From a set of 8 crystals of space group I4/mmm, a crystal with an effective hole mass of 0.54 mₑ, within 0.01 mₑ, is to be found. For this, PBEsol calculations in VASP 6.6.1 are carried out on one candidate after another.

The band gap of each candidate is known from earlier calculations and is listed below.

\begin{tabular}{lr}
\hline
candidate & band gap (eV) \\
\hline
Sr3SeO2 & 2.106 \\
Ca5Se4O & 1.628 \\
K4I2BrCl & 3.540 \\
Y2SeO2 & 2.120 \\
Ca5Te4O & 1.031 \\
K2HgF4 & 1.832 \\
Ca5S4O & 2.019 \\
Lu2InN3 & 0.767 \\
\hline
\end{tabular}

Among crystals of space group I4/mmm, earlier results indicate that a larger band gap mostly goes with a larger effective hole mass. The search uses this as a guide. For Ca5Te4O, the first candidate, the result is 0.32 mₑ. To bring the result up, a candidate with a larger band gap is needed. The next calculation is for Ca5S4O, with a band gap of 2.019 eV, and gives 0.52 mₑ. From the last two results, a straight line gives a band gap of about 2.118 eV as the estimate for the target. The candidate closest to it among those remaining is Y2SeO2 (2.120 eV), for which the calculation gives 0.54 mₑ. With this result inside the tolerance, the search identifies this crystal as the one sought.